**Adjustment of biaxial strain in the (001) plane to reach the required band gap of HgH4C3NCl2 (P-1)**

This memo records a search for the biaxial strain in the (001) plane at which HgH4C3NCl2 (P-1) has a band gap of 2.67 eV, within 0.01 eV, using PBEsol+D3(BJ) in Quantum ESPRESSO. Structural relaxation was done separately, with HSE06+D3, prior to these calculations. The accessible settings are limited to 0, +1, +2 and +3 %.

Run 1 at +3 %: 2.79 eV. Result of the first run, made at an extreme setting: too high. This leaves settings on one side only. +1 % is run next and gives 2.71 eV. By a linear estimate, the target lies at about 0.0 %. Running at the nearest available setting, 0 %, gives 2.67 eV. This is within tolerance of the target, and the search ends.